Adjusting biaxial strain in the (001) plane to reach a target mean nearest-neighbour distance in In7As3P3N (Imm2)

The question is: what biaxial strain in the (001) plane brings the mean nearest-neighbour distance of In7As3P3N (Imm2) to 2.4994 Å, to within 0.0009 Å? The calculations use PBEsol in VASP 6.6.1. Runs can be done at -0.75, 0, +0.75 and +1.5 %, and at no other setting.

The first setting tried is +1.5 %, which gives 2.5163 Å. At this point the result is too high. It is known that stretching a crystal usually moves its atoms apart. Applying this, the next setting is +0.75 %, and the run gives 2.5105 Å. The linear estimate from the last two runs is about −0.69 %. At −0.75 %, the nearest available setting, the result is 2.4993 Å. No further runs are needed, because this value is within the tolerance. In total, the search took three runs.